The question is which pressure brings the volume per atom of LaVO4 (I4_1/amd) to 15.106 Å³, within 0.030 Å³. Calculations with HSE06 in VASP answer it. The available settings are 0, 1.5, 3 and 4.5 GPa. No others can be run.

First setting: 4.5 GPa. Result: 14.571 Å³.

The value so far is too low. It is known that pressure lowers the volume per atom. This points to 3 GPa. The run there gave 14.739 Å³.

A straight line through the last two results points to roughly −0.3 GPa. The next run uses 0 GPa, the nearest setting. It yields 15.116 Å³.

The value falls inside the tolerance. The search took three runs in all.